Finding the pressure at which In2Co (Fddd) reaches a target density

We want to know at which pressure the density of In2Co (Fddd) comes to 9.031 g/cm³, allowing 0.040 g/cm³ either way. PET-OMat-S calculations in UPET will tell us. You can only run the calculation at the following settings: 0, 2.5, 5, 7.5 and 10 GPa.

Starting at 0 GPa, we obtain 8.559 g/cm³. At this point the result is too low, and pressure raises the density. The search therefore continues with 5 GPa, which yields 9.019 g/cm³. With 9.019 g/cm³ at 5 GPa, the target of 9.031 g/cm³ is met after two runs.